The question addressed was which of 10 crystals that contain ruthenium would have a density of states near the Fermi level of 0.765 states/eV per atom with a tolerance of 0.020 states/eV per atom. Calculations with r2SCAN in the unnamed code were performed on one candidate at a time. Values of the mean nearest-neighbour distance for each candidate were available from earlier calculations and are listed in the following table.

| candidate | structure | mean nearest-neighbour distance (Å) |
|---|---|---|
| AlRhRuMo | P4mm | 2.592 |
| TiRuWC | P6_3mc | 2.253 |
| Zr2RuSi | P6_3/mmc | 2.724 |
| TiTaNb3Ru5 | Pm | 2.628 |
| RuMo | WC type | 2.725 |
| VRu3 | P6_3/mmc | 2.612 |
| Cu2Ru | CdI2 type | 2.549 |
| HfPtRuSi2 | I-4m2 | 2.464 |
| TaNbRuN3 | Amm2 | 2.153 |
| PtRu2 | Immm | 2.641 |

For crystals that contain ruthenium, previous results indicated that the mean nearest-neighbour distance and the density of states near the Fermi level mostly rose together, those with a larger mean nearest-neighbour distance having a higher density of states near the Fermi level. This informed the selection.

The first calculation, for RuMo, yielded 0.843 states/eV per atom.

The value lay above the target, so the search moved to a smaller mean nearest-neighbour distance. For PtRu2, with 2.641 Å, the calculation gave 0.776 states/eV per atom.

The crystal was therefore the one sought, and the search concluded.